For InBiS3 (R3m), which share of S replaced by Te gives a lattice parameter b of 4.010 Å? Within 0.020 Å is close enough. Calculations with SCAN+rVV10 in VASP 6.6.1 will tell. Calculations can be run at 0, 33.3, 50, 83.3 and 100 %, and at no other setting.

To begin, we take 0 %. This yields 3.913 Å. The first setting was the outermost one available. Its value was too low. So the remaining choices all lie on one side. We try 50 % next and obtain 4.069 Å. A straight line through the last two runs reaches the target at about 31 %. The nearest setting available is 33.3 %. It gives 3.970 Å. We stop here with no setting found. Between the neighbours 33.3 % and 50 %, the results straddle 4.010 Å. Neither is within the tolerance. 33.3 % is nearest, giving 3.970 Å. A straight line through both results hits the target at around 40 %.

Here are all the runs from this section, listed in the order they were made.

```json
[
  {"share replaced (%)": 0, "b (Å)": 3.913},
  {"share replaced (%)": 50, "b (Å)": 4.069},
  {"share replaced (%)": 33.3, "b (Å)": 3.970}
]
```